### The strain along [001] under uniaxial stress at which ScS (rock salt) reaches the volume per atom I was after

Using PBEsol in the unnamed plane-wave code, I looked for the strain along [001] under uniaxial stress at which the volume per atom of ScS (rock salt) equals 17.36 Å³ to within 0.02 Å³. Only the following settings could be computed: 0, +0.8, +1.6 and +2.4 %.

I started at +0.8 % and got 17.15 Å³. So far the value was too low. It is well established that stretching a crystal usually gives it more volume, so the next setting to try was +1.6 %, and it gave 17.25 Å³. Fitting a straight line to the last two runs points to about +2.48 %. The nearest setting, +2.4 %, gives 17.36 Å³. Since this is within the tolerance, there was no need for another run.

Laid out in one place, and in the order in which they were made, the runs look like this.

| strain (%) | volume per atom (Å³) |
|---|---|
| 0.8 | 17.15 |
| 1.6 | 17.25 |
| 2.4 | 17.36 |